Searching crystals that contain germanium for a target effective electron mass

We ask which of 10 crystals that contain germanium has an effective electron mass of 0.607 mₑ, within 0.020 mₑ. We compute the effective electron mass for one candidate at a time with LDA in CP2K 2026.2. The geometries come from an earlier relaxation with PBE. Earlier calculations give the band gap of each candidate, as listed below.

```
candidate   structure  band gap (eV)
Ge2Sn2Te3S         Cm           0.46
MgGeO3           C2/m           1.89
Si3Ge3N8           R3           2.93
GeSnO4         P2_1/c           0.48
Zn2SiGeN4          Pc           2.62
Ge3SnO8          Pmmm           0.50
SiGeO4             Cc           4.35
Si2GeN4            Cc           3.31
Mg3CdGe4O8         Pm           1.25
Cd2GeSnO6          R3           0.86
```

Among crystals that contain germanium, those with a larger band gap mostly have a larger effective electron mass, according to earlier results. The search uses this trend.

1. We compute Ge2Sn2Te3S first and obtain 0.352 mₑ.
2. The value lies below the target, so we move to a larger band gap. MgGeO3 has 1.89 eV and gives 0.280 mₑ.
3. Against the rule of thumb, MgGeO3 increases the distance to the target. The band gap is thus not all that counts. Since the value is below the target, we try SiGeO4, with a larger band gap of 4.35 eV. This gives 0.647 mₑ.
4. Since the value is above the target, we try Si2GeN4, with a smaller band gap of 3.31 eV. This gives 0.610 mₑ.

With this result inside the tolerance, the search identifies this crystal and stops.